With PET-OMat-S in UPET, the longitudinal speed of sound of 13 crystals of four elements is calculated in turn to find one within 0.200 km/s of 7.184 km/s.

For each candidate, the volume per atom is known from earlier calculations:

```json
[
  {"candidate": "NiPdBiSb", "structure": "P3m1", "volume per atom (Å³)": 20.4},
  {"candidate": "GaInAsN", "structure": "Pmm2", "volume per atom (Å³)": 19.5},
  {"candidate": "Al2GaBN4", "structure": "I-42m", "volume per atom (Å³)": 9.6},
  {"candidate": "NbCrWSi6", "structure": "I4mm", "volume per atom (Å³)": 13.5},
  {"candidate": "Zr2NbWC4", "structure": "C2/m", "volume per atom (Å³)": 11.8},
  {"candidate": "TiTa2NbN4", "structure": "Pmm2", "volume per atom (Å³)": 10.7},
  {"candidate": "YAlIn2N4", "structure": "C2/m", "volume per atom (Å³)": 12.4},
  {"candidate": "TiCoRuW", "structure": "P4mm", "volume per atom (Å³)": 14.0},
  {"candidate": "Al3SbAsP", "structure": "P3m1", "volume per atom (Å³)": 24.7},
  {"candidate": "HfTa2NbC4", "structure": "C2/m", "volume per atom (Å³)": 11.6},
  {"candidate": "ZrHfAl2Fe2", "structure": "P-62m", "volume per atom (Å³)": 15.6},
  {"candidate": "Zn2HgTe2Se", "structure": "I-4m2", "volume per atom (Å³)": 29.7},
  {"candidate": "Zr2TiTaN4", "structure": "P4/mmm", "volume per atom (Å³)": 11.2}
]
```

The choice is guided by earlier results for crystals of four elements: where the volume per atom is larger, values of longitudinal speed of sound are mostly lower. The first candidate is HfTa2NbC4, with a longitudinal speed of sound of 6.563 km/s. That is too low, so a crystal with a smaller volume per atom comes next: TiTa2NbN4, with 10.7 Å³. It gives 7.397 km/s. This is above the target. A candidate with a larger volume per atom should help, and Zr2TiTaN4 has one, at 11.2 Å³. Its result is 7.117 km/s. This is the crystal that was looked for, and the search ends.